**Locating a target lattice parameter a for SrHfO3 (cubic perovskite) by varying the pressure**

Calculations with SIESTA 5.4.2, using PBE, are employed to determine the pressure at which the lattice parameter a of SrHfO3 (cubic perovskite) equals 4.135 Å to within 0.003 Å. Calculations are, however, available only at 0, 2, 4 and 8 GPa, so the answer must be drawn from these settings alone.

The first run, at 0 GPa, gives 4.151 Å. It is known that pressure usually shortens the lattice parameters. As the result obtained so far is too high, the search moves accordingly to 4 GPa, where the value is 4.118 Å. A linear estimate from the last two points places the target near 1.9 GPa, so the next run is at 2 GPa, the closest setting available. It gives 4.134 Å. This agrees with the target of 4.135 Å to within the tolerance, and the search ends after three runs.